## Searching crystals that contain zirconium for a chosen density of states near the Fermi level

We look for the crystal among 11 crystals that contain zirconium whose density of states near the Fermi level is 0.45 states/eV per atom, within 0.02 states/eV per atom, and calculate the density of states near the Fermi level of one candidate at a time with PBE in GPAW 26.7.0. We take the geometries from an earlier relaxation with LDA. The table below lists the mean atomic mass of each candidate, which is already known.

| candidate | mean atomic mass (u) |
|---|---|
| Zr2NiPtSi4 (Pm) | 69 |
| Zr3Ag3Sn2 (P4mm) | 104 |
| ZrTa2Fe (P4/mmm) | 127 |
| ZrNbC (P2/m) | 65 |
| ZrTiN2 (P-6m2) | 42 |
| ZrHfNi2Si4 (Pm) | 62 |
| ZrTiSiGe (Pm) | 60 |
| ZrTi3Si4 (Pmm2) | 43 |
| ZrTa3Si4 (Pmm2) | 93 |
| ZrV2W3 (Cmmm) | 124 |
| ZrTiN (Pmn2_1) | 51 |

Among crystals that contain zirconium, a higher mean atomic mass mostly goes with a higher density of states near the Fermi level, as earlier results show. The search uses this to pick candidates.

The first candidate is ZrTiN, and its density of states near the Fermi level is 0.50 states/eV per atom. Too high, so we pick a crystal with a lower mean atomic mass. The choice is ZrTi3Si4, at 43 u, which gives 0.45 states/eV per atom. With this result, the search has found the crystal it looks for.